The aim here is to find the share of In replaced by Al at which In2AsP (Cm) has a Young's modulus of 98 GPa, give or take 2 GPa, using calculations with PET-OMat-S in UPET. The choice is limited, as the calculations can be carried out only at 16.7, 66.7, 83.3 and 100 %.

The first run, at 66.7 %, gives 93 GPa. The value falls short of the target. With only one point, the direction is not yet clear, so we try 16.7 % next, which yields 76 GPa. A linear estimate from the last two runs points to roughly 81 %, so the next run is at 83.3 %, the nearest available, giving 101 GPa. No setting meets the target of 98 GPa. It lies between the values for the adjacent settings 66.7 % and 83.3 %, and both fall outside the tolerance. 83.3 % comes closest, with 101 GPa. A simple linear interpolation puts the crossing point at around 77 %.